Search over strain along [1-100] under uniaxial stress for Ca3AsPO8 (R3m): the band gap should come to 4.242 eV within 0.007 eV. Calculations: PBEsol, Quantum ESPRESSO 7.5. Runs are limited to -2.4, -1.2, 0, +1.2 and +2.4 %.

The first run, at -2.4 %, gives 4.374 eV. The first run used a setting at one end of the available range, and its value came out too high. Only settings on one side remain, so the next run uses 0 %. It gives 4.361 eV. Continuing in the same direction to +1.2 % gives 4.297 eV. The last two points put the target near +2.2 % on a straight line. Run at +2.4 %, the nearest available, gives 4.241 eV. This is within the tolerance, so the search ends.